This search concerns InCu (R-3m). We want the pressure at which its mean nearest-neighbour distance is 2.711 Å, within 0.007 Å. All runs use PBE in VASP. Pick the setting from this list: 0, 5, 10, 15 and 20 GPa. Other values cannot be run.

The search starts at 15 GPa, with a result of 2.686 Å. The value so far is too low. Since pressure usually brings the atoms closer together, we move to 10 GPa. It gives 2.716 Å. We are close enough to 2.711 Å now, so we stop. In total we made two runs. An interpolation between the runs puts exactly 2.711 Å at about 10.83 GPa.